**Picking a crystal with a set ionisation energy from films that contain zinc**

Here the task is to pick, out of 13 films that contain zinc, one whose ionisation energy is 5.4 eV, within 0.1 eV. Each candidate is run separately with PBEsol in Quantum ESPRESSO. From earlier calculations, the band gap of each candidate is already known:

| candidate | crystal structure | film | band gap (eV) |
|---|---|---|---|
| ZnTe(110) | zinc blende | 17.1 Å | 1.559 |
| Mg5Zn3Sn2O10(11-20) | – | 8 Å, Sn at the surface | 2.425 |
| Zn5TeSe2S2(11-20) | R3m | 7.9 Å | 1.950 |
| Zn5Se2S3(11-20) | R3m | 5.8 Å | 2.442 |
| CdZnS2(110) | I-42d | 6.0 Å | 2.032 |
| ZnCdHgS3(11-20) | P3m1 | 8.0 Å | 1.420 |
| ZnCdHgTe3(100) | Imm2 | 9.0 Å | 1.082 |
| Zn2GeO4(110) | I-42d | 7.6 Å | 2.232 |
| ZnCdO2(11-20) | R3m | 10.1 Å | 0.662 |
| ZnCdTe2(11-20) | P3m1 | 8.8 Å | 1.806 |
| MgZn2CdS4(11-20) | P3m1 | 7.8 Å | 2.511 |
| Zn3Hg2SeS4(11-20) | R3m | 7.9 Å | 1.566 |
| ScZnAlO4(11-20) | R3m | 6.4 Å | 3.151 |

The choice is guided by a trend seen in earlier results for films that contain zinc: a larger band gap mostly goes with a higher ionisation energy.

Starting with Zn5Se2S3(11-20), the result is 6.0 eV. Since the result is above the target, I picked ZnCdTe2(11-20), with a smaller band gap of 1.806 eV, and got 5.4 eV. Close enough: this is the crystal that was wanted.